The task is to find the biaxial strain in the (0001) plane at which Na3ICl2 (P-3m1) has a band gap of 2.90 eV. A result within 0.01 eV counts. We use PBEsol in FLEUR. All structures had already been relaxed with PBE. The calculations here used those structures. The available settings are 0, +0.8, +1.6 and +2.4 %. No values in between can be computed here.

We begin with a run at 0 %. It returns 2.85 eV. We started at the extreme setting. The value was too low. So we can only move in one direction, and +1.6 % comes next. It gives 2.94 eV.

Fit a straight line to the last two points. The target falls at roughly +0.89 %. So we run at +0.8 %, the nearest setting. We get 2.90 eV. That meets the tolerance. No further runs are needed.